Among 9 crystals of three elements, we look for one with a density of 7.2 g/cm³, to within 0.2 g/cm³. Each candidate is calculated in turn, with PET-OMat-S in UPET 0.3.1. The mean atomic mass is already known for every candidate, as listed below.

| candidate | structure | mean atomic mass (u) |
|---|---|---|
| NbVC2 | Fd-3m | 42.0 |
| TiNbO4 | I-4m2 | 34.1 |
| MgHg2N2 | P-3m1 | 90.7 |
| Al2GaN3 | P6_3mc | 27.6 |
| K2PdC2 | P-3m1 | 41.7 |
| TaMo3N2 | C2/m | 82.8 |
| NaNbSe2 | P6_3/mmc | 68.5 |
| ZrNb2C | P6_3/mmc | 72.3 |
| HfVN2 | P-3m1 | 64.4 |

For crystals of three elements, earlier results suggest a simple rule: a higher mean atomic mass mostly means a higher density. We follow it here.

1. First up is NaNbSe2, with a density of 5.4 g/cm³.
2. Below the target, so we choose MgHg2N2, whose mean atomic mass of 90.7 u is higher, and obtain 10.2 g/cm³.
3. The last two results, joined by a straight line, suggest a mean atomic mass of about 76.8 u. Nearest among the rest is ZrNb2C with 72.3 u, and it comes out at 7.2 g/cm³.

This is the crystal we were looking for, found after three runs.